We look for the strain along [001] under uniaxial stress that brings the volume per atom of Cd2Sb2O7 (Fd-3m) to 12.65 Å³, with a tolerance of 0.01 Å³. Each run uses PET-OMAD-S in UPET. For this task, you pick your runs from 0, +1, +2 and +3 % and from nothing else.

Run one uses +1 % and returns 12.57 Å³.

So far the result is too low. We know that stretching a crystal usually gives it more volume. This tells us which side to search, and the next run uses +2 %, which gives 12.62 Å³.

A straight line through the last two runs reaches the target at about +2.6 %. The nearest available setting is +3 %, which gives 12.67 Å³.

No setting reaches the target of 12.65 Å³. The neighbouring settings +2 % and +3 % give results on either side of it, but neither lies within the tolerance. The closer one is +3 %, with 12.67 Å³. A straight line between the two results crosses the target at about +2.6 %.